## A target density among crystals that contain nitrogen

This search covers 14 crystals that contain nitrogen. The goal is a density of 5.81 g/cm³, within 0.20 g/cm³. Each candidate is calculated in turn with SevenNet-l3i5 in SevenNet 0.13.0. The mean atomic mass is already known for each candidate. It is listed below.

| candidate | structure | mean atomic mass (u) |
|---|---|---|
| Sn3N4 | Fd-3m | 58.9 |
| HfSi2N4 | R3m | 41.5 |
| Ga8AsN7 | F-43m | 45.7 |
| YScN2 | C2/m | 40.5 |
| Hf2Si3GeN8 | Cm | 44.7 |
| ScInN2 | R-3m | 46.9 |
| Nb2CrN3 | P-6m2 | 46.6 |
| Zr2HfN3 | P-3m1 | 67.2 |
| Li16Nb2N8O | R-3 | 15.7 |
| ScB3N4 | Cm | 16.7 |
| SiGe2CN4O2 | P1 | 27.3 |
| Sc3AlInN5 | Imm2 | 34.7 |
| In3As2N | Immm | 84.7 |
| WMoN2 | P-6m2 | 77.0 |

For crystals that contain nitrogen, earlier data link mean atomic mass and density. A higher mean atomic mass mostly comes with a higher density. The search follows this link. The first candidate is Nb2CrN3. Its density comes out as 7.62 g/cm³. The value is too high. The next crystal, Sc3AlInN5, has a lower mean atomic mass of 34.7 u. The result is 5.09 g/cm³. By a straight line through the last two results, the target lies near a mean atomic mass of 38.1 u. The next candidate is YScN2, with 40.5 u. It gives 5.08 g/cm³. YScN2 did not follow the tendency. Its result is further from the target. The mean atomic mass is not the whole story, and the search goes on. To bring the value up, Ga8AsN7 follows, whose mean atomic mass of 45.7 u is higher. Result: 5.87 g/cm³. The result is within the tolerance of the target. This crystal is the answer, found after four runs.